Which pressure gives Na3Y3Se5S (Cm) a lattice parameter a of 6.9718 Å, within 0.0070 Å? We find out by calculation with r2SCAN in the unnamed plane-wave code. Runs are available only at 0, 1, 2 and 4 GPa.

First run: at 0 GPa, the result is 7.1099 Å. So far the value is too high. We know that pressure usually shortens the lattice parameters. The search therefore moves to 1 GPa. The result is 7.0694 Å. The last two runs define a straight line. That line hits the target at roughly 3.4 GPa. The run at 4 GPa, the nearest setting, gives 6.9672 Å. This falls within the tolerance. No further runs are needed.